Calculations with mBJ in VASP 6.6.1 determine the biaxial strain in the (100) plane at which SiGeO4 (Cmmm) has a minimum direct gap of 4.93 eV, to within 0.06 eV. All crystal structures come from a prior relaxation with PBEsol. The available settings are limited to -2, -1, 0, +1 and +2 %.

At 0 % the result is 4.82 eV.

The result falls short of the target, but one point does not fix the direction. Second run at -1 %: 5.10 eV.

The search ends without a match. Settings -1 % and 0 % are adjacent and bracket the target of 4.93 eV. Neither result is within tolerance. Closest: 0 %, with 4.82 eV. A straight line between them gives about -0.4 %.